We want to know at which pressure the density of LuTiSeO6 (P312) comes to 6.25 g/cm³, allowing 0.03 g/cm³ either way. SevenNet-l3i5 calculations in SevenNet will tell us. The available runs cover 0, 4, 8 and 12 GPa, and no other settings.

We start at 0 GPa and get 6.15 g/cm³. So far the value is too low. Since pressure raises the density, the next run uses 8 GPa, which gives 6.46 g/cm³. From a straight line through the last two points, the target should lie near 2.6 GPa. The closest setting we can use is 4 GPa, and there the result is 6.31 g/cm³. None of the available settings works. The results for the neighbouring settings 0 GPa and 4 GPa lie on either side of 6.25 g/cm³, each outside the tolerance. The best we can offer is 4 GPa, at 6.31 g/cm³. A straight line between the two results gives about 2.5 GPa for the target.